Calculations with PBE in Quantum ESPRESSO serve to locate the pressure at which Mo (bcc) reaches a mean nearest-neighbour distance of 2.708 Å, within 0.002 Å. The available settings were limited to 0, 3, 6, 9 and 12 GPa.

A first run is made at 12 GPa and gives 2.700 Å. With the value too low, the choice of the next setting follows from the fact that pressure usually brings the atoms closer together. It is 6 GPa, with a result of 2.718 Å. A straight line through the last two runs reaches the target at about 9.3 GPa. The nearest available setting is 9 GPa, which gives 2.709 Å. That result lies close enough to 2.708 Å, so no further run is needed.